Task: find the share of Al replaced by In at which the formation energy of Al2O3 (R-3c) reaches −2.011 eV/atom, within 0.070 eV/atom. Each trial is a PBEsol calculation in VASP. Runs can only be set up at the following settings: 0, 25, 50, 75 and 100 %.

The first run, at 25 %, gives −2.727 eV/atom. With the result below the target and only one run done, the direction is unclear. A run at 50 % gives −2.362 eV/atom.

Drawing a straight line through the last two results gives an estimate of about 74 %. We run at 75 %, the nearest available setting, and get −1.993 eV/atom. That is close enough to −2.011 eV/atom to lie within the tolerance, so the search stops after three runs.